The search concerned 10 films with (001) faces. An ionisation energy of 8.28 eV, with a tolerance of 0.08 eV, was to be found, and the candidates were calculated one at a time at the PBE level with CP2K 2026.2.

The table below gives the band gap of each candidate, as obtained in earlier calculations.

\begin{tabular}{lrrr}
\hline
candidate & crystal structure & film & band gap (eV) \\
\hline
MgHf2O5(001) & Cmcm & 5.2 Å & 3.306 \\
Si3Ge(001) & C2/m & 13.4 Å, H-capped & 1.019 \\
ZnF2(001) & rutile & 6.3 Å & 3.867 \\
NaTaO3(001) & Pnma & 5.5 Å & 3.436 \\
AlBiO3(001) & C2/m & 13.5 Å & 1.597 \\
ScAlO3(001) & Pnma & 9.9 Å & 3.510 \\
Sc2AlN3(001) & – & 13 Å, Sc at the surface & 0.175 \\
Ge(001) & diamond & 14.4 Å, H-capped & 0.549 \\
Hf3Ti2O10(001) & – & 8 Å, Ti at the surface & 2.088 \\
HfO2(001) & I4\_1/amd & 13.1 Å & 3.617 \\
\hline
\end{tabular}

The selection is guided by earlier results for films with (001) faces, in which a larger band gap mostly went with a higher ionisation energy.

A first calculation for Si3Ge(001) gave 4.53 eV. Since the last result was too low, a candidate with a larger band gap was taken. For ZnF2(001) (3.867 eV), 8.33 eV was obtained. The target of 8.28 eV is thus met within the tolerance, and the search is concluded after two runs.